### Selection from crystals that contain indium for a given band gap

Looking among 12 crystals that contain indium for a band gap of 1.482 eV within 0.100 eV. Band gap is calculated for one candidate at a time, with SCAN in VASP 6.6.1. The input structures are PBEsol relaxed structures.

Mean atomic mass, already known, for each candidate:

| candidate | structure | mean atomic mass (u) |
|---|---|---|
| AlInP2 | Pmn2_1 | 50.94 |
| Al3In2As2P3 | R3m | 55.34 |
| AlGa2InO6 | R3 | 37.72 |
| LaIn2AsO6 | P-3m1 | 53.95 |
| GaInSbP | Pm | 84.32 |
| ScIn3B2N6 | Cm | 41.26 |
| AlInSbN | Pmm2 | 69.39 |
| Sc2Al2GaInN6 | P1 | 34.37 |
| GaInSeS | Pmn2_1 | 73.89 |
| InAg | C2/m | 111.34 |
| Ga2In2Sb3P | Fmm2 | 95.67 |
| ScInN2 | Pmm2 | 46.95 |

In earlier results for crystals that contain indium, the band gap is mostly smaller when the mean atomic mass is higher. This is used to pick candidates.

GaInSbP first: 0.000 eV.

That is too low, so the next candidate has a lower mean atomic mass: AlInP2, with 50.94 u. It gives 1.861 eV.

By a straight line through the last two points, the target lies near 57.74 u in mean atomic mass. Al3In2As2P3 (55.34 u) is nearest and gives 1.673 eV.

The result is too high, so AlInSbN follows, its mean atomic mass higher at 69.39 u. Result 0.000 eV.

The search stops here. Judging by the results so far and the rule that guided the search, the wanted crystal has a mean atomic mass between 55.34 u and 69.39 u. None of the candidates not yet tried is in that range. The closest so far is Al3In2As2P3, with 1.673 eV.